# Finding the strain along [010] under uniaxial stress that gives AgPtMo2 (Pmm2) the wanted density

The task is to find out at which strain along [010] under uniaxial stress the density of AgPtMo2 (Pmm2) equals 13.07 g/cm³, within 0.01 g/cm³, using calculations with PET-OMat-S in UPET. The available settings are -3.6, -2.4, -1.2 and 0 %, and runs can only be done at these values.

We start at 0 % and get 13.00 g/cm³. The current result is too low. We can use what we know, namely that stretching a crystal usually lowers its density, to pick -2.4 % as the next setting. It gives 13.11 g/cm³.

Following a straight line through the last two runs, the target should be at about -1.5 %. So we try -1.2 %, the nearest available setting, and get 13.05 g/cm³. So the search ends without a match. The target, 13.07 g/cm³, lies between the results of the neighbouring settings -2.4 % and -1.2 %, and neither is close enough. Of the two, -1.2 % comes closest with 13.05 g/cm³. If we join the two results with a straight line, it crosses the target at about -1.6 %.